At what biaxial strain in the (100) plane does the band gap of Ti3GeO8 (Cm) reach 2.594 eV, to within 0.020 eV? We answer this with calculations using revPBE in SIESTA. The calculations were done on structures relaxed beforehand with a separate method, PBEsol. We are restricted to the settings -3, -1.5, 0, +1.5 and +3 %, and no other runs can be performed.

A first calculation at 0 % yields 2.425 eV. That lies too low, but with only one result we cannot yet tell which way to move. A second run at +3 % gives 2.243 eV. From a linear estimate through the last two runs, the target should lie near -2.8 %. The closest setting on offer is -3 %, which gives 2.647 eV. The target therefore lies between the results at -3 % and 0 %, so the next run is at -1.5 %, which lies between them. It gives 2.545 eV. The search therefore ends without a setting that satisfies the tolerance. Between the neighbouring settings -3 % and -1.5 % the result passes through the target of 2.594 eV, but neither run lands close enough to it. The best we can offer is -1.5 %, with 2.545 eV. Interpolating linearly between the two results, we would expect to reach the target at about -2.2 %.